At which share of Ge replaced by Si does the formation energy of NiPd3Pt2Ge3 (Pm) reach -0.5704 eV/atom, within 0.0100 eV/atom? We answer this with PBEsol calculations in VASP 6.6.1. Settings available for runs: 0, 33.3, 66.7 and 100 %. Intermediate values are not covered.

We start at 100 % and obtain -0.7309 eV/atom. 33.3 % is tried next and gives -0.5679 eV/atom. It was the only direction left, because the first run used an extreme setting and its value was too low. This is within the tolerance, so the search ends.